Solving for strain along [001] under uniaxial stress at a prescribed mean nearest-neighbour distance of Cs2LiYCl6 (Fm-3m)

The strain along [001] under uniaxial stress is sought at which the mean nearest-neighbour distance of Cs2LiYCl6 (Fm-3m) comes to 2.8675 Å, within 0.0020 Å. The mean nearest-neighbour distance is calculated with PBE in VASP 6.6.1. Given: calculations can be carried out at -2.4, -1.6, -0.8 and 0 % and at no intermediate or further setting.

The first run is at −0.8 % and gives 2.8577 Å.

The value so far is too low. Since stretching a crystal usually moves its atoms apart, the next setting is 0 %, on the side this indicates. It gives 2.8689 Å.

This is within the tolerance, and the search ends.

Interpolating between the runs gives about −0.100 % for exactly 2.8675 Å.